The aim is to find, by calculation with rigid-ion Morse in LAMMPS, the biaxial strain in the (0001) plane for which the mean nearest-neighbour distance of Mg2ZnO3 (P3m1) equals 1.9659 Å within 0.0006 Å. Calculations are available at -2.4, -1.6, -0.8 and 0 % and at no other settings.

We begin at 0 %, where the calculation yields 1.9742 Å.

The value so far is too high. Since stretching a crystal usually moves its atoms apart, the next setting is -1.6 %, which gives 1.9660 Å.

Here the result agrees with the target of 1.9659 Å to within the tolerance, and the search closes after two runs.